### Determination of the biaxial strain in the (001) plane that sets the strain normal to the plane of MoB (Cmcm)

Target: a strain normal to the plane of -1.1 % for MoB (Cmcm), within 0.1 %. Parameter: biaxial strain in the (001) plane. Method: r2SCAN in the unnamed code. Only the settings -1.6, -0.8, +0.8 and +1.6 % can be run.

Run 1 at -0.8 % gives 0.6 %. Given that the present value is too high and that a crystal that is stretched in a plane usually gets thinner across it, the appropriate next setting is +0.8 %. It gives -0.5 %. A linear estimate from the last two points puts the target near +1.67 %. The run at +1.6 %, the closest available setting, gives -1.1 %. The result is within the tolerance, so no further runs are needed. Total: three runs.